Calculations with PBEsol in the unnamed code are used to determine the thickness of a hydrogen-capped film with (11-20) faces at which SnC (wurtzite) reaches an electron affinity of 2.594 eV, allowing a deviation of 0.030 eV. Calculations are available only at 5.3, 7.1, 8.9 and 10.7 Å, so the answer can be given only in terms of these settings.

At 5.3 Å, the initial run produces 2.084 eV.

With the first run at one end of the range producing a value that was too low, only settings lying on one side were left to examine. Of these, 8.9 Å came next, and the result was 2.454 eV.

The change went the right way without going far enough, so a run further along, at 10.7 Å, follows. It gives 2.611 eV.

The result is thus within the tolerance, which concludes the search after three runs.

The table below summarises these runs, each listed in its place in the sequence of the work.

```
thickness (Å)  electron affinity (eV)
5.3                             2.084
8.9                             2.454
10.7                            2.611
```